Among 9 point defects in crystals that contain nitrogen, one was sought with a substitution energy of 1.3 eV, within 0.2 eV. The SevenNet-0 calculations, run in SevenNet, took one candidate at a time.

Below are the candidates together with their change in volume per atom, as found in earlier calculations.

\begin{tabular}{lrrr}
\hline
candidate & crystal structure & defect & change in volume (\%) \\
\hline
ZrHf3C3N & R3m & Cl-doped, cell of 32 atoms & 1.998 \\
HfTiN2 & P4/mmm & C-doped, cell of 32 atoms & 0.271 \\
TaNb2CN2 & P3m1 & Pb-doped, cell of 24 atoms & 2.719 \\
Nb2Cr2CN & P4mm & Ta-doped, cell of 24 atoms & -0.141 \\
Nb2CN & P-3m1 & Bi-doped, +2\% biaxial strain in the (0001) plane, cell of 36 atoms & 1.406 \\
Sc5AlN6 & C2/m & O-doped, cell of 24 atoms & -0.333 \\
Hf3InN4 & Pm-3m & Sc-doped, cell of 64 atoms & -0.041 \\
Ta6C2N & P312 & O-doped, cell of 27 atoms & -0.316 \\
TiTaCN & R3m & F-doped, cell of 28 atoms & 1.192 \\
\hline
\end{tabular}

Previous calculations on point defects in crystals that contain nitrogen had shown a tendency for the substitution energy to be higher when the change in volume per atom was larger. That tendency guided which candidate came next.

The calculation for Pb-doped TaNb2CN2, the first candidate, gave 4.6 eV.

Too high, and the search moved to a smaller change in volume per atom, choosing Bi-doped Nb2CN (1.406 %), which gave 6.0 eV.

The result for Bi-doped Nb2CN moved away from the target, against the rule of thumb, so the change in volume per atom was not all that counted. The search went on. With the result too high, the next pick was O-doped Sc5AlN6, whose change in volume per atom was smaller at −0.333 %. It gave −3.1 eV.

The last two points, on a straight line, placed the target at a change in volume per atom of about 0.508 %. Among those left, C-doped HfTiN2 with 0.271 % came closest. Its result was 1.2 eV.

That was close enough to 1.3 eV, so this crystal was the one the search had been looking for. It took four runs.